At which strain along [010] under uniaxial stress does Si13Ge (Cm) reach a transverse strain of -0.229 %, within 0.040 %? We answer this with Tersoff calculations in LAMMPS. The available settings are -1.6, -0.8, +0.8 and +1.6 %, and runs are limited to these.

We start at -1.6 % and obtain 0.430 %. It is known that a crystal that is stretched in one direction usually shrinks across it. As the current value is too high, the search moves to -0.8 % and obtains 0.212 %. Drawing a straight line through the last two points puts the target near +0.82 %. We run the closest available setting, +0.8 %, and get -0.204 %. Since this falls within the tolerance, no further run is needed.